For Al5InAs5P (Cm), the share of Al replaced by Ga is varied until the band gap comes to 0.26 eV within 0.05 eV. Runs use GPAW with WC+SOC. Crystal structures come from a prior relaxation with r2SCAN. Only the settings 0, 40, 60, 80 and 100 % are available for runs.

Starting at 0 %, the result is 1.25 eV. Result of the first run, at the edge of the range: too high. The search therefore moves to the only side left and runs 40 %, obtaining 0.86 eV. The direction was right but the step too short. Going further, to 80 %, gives 0.40 eV. From a straight line through the last two results, the target lies near 92 %. At 100 %, the closest available setting, the result is 0.25 eV. This is within the tolerance, so the search ends.